Calculations with PBEsol, run in GPAW 26.7.0, were used to find the thickness of a film with (100) faces that brings the surface energy of NbSiAs (P4/nmm) to 2.090 J/m², allowing a deviation of 0.004 J/m². Calculations for this entry are available only at 5.2, 6.9, 8.7 and 10.4 Å.

The search begins at 5.2 Å, where the result is 2.188 J/m². Too high at the extreme setting, so the next run moves inward. At 6.9 Å the result is 2.119 J/m².

That moved toward the target without reaching it. Going further, to 8.7 Å, gives 2.102 J/m². Still short of the target after a step in the right direction, the next run goes on to 10.4 Å and gives 2.093 J/m². This result lies within the tolerance, and the search ends.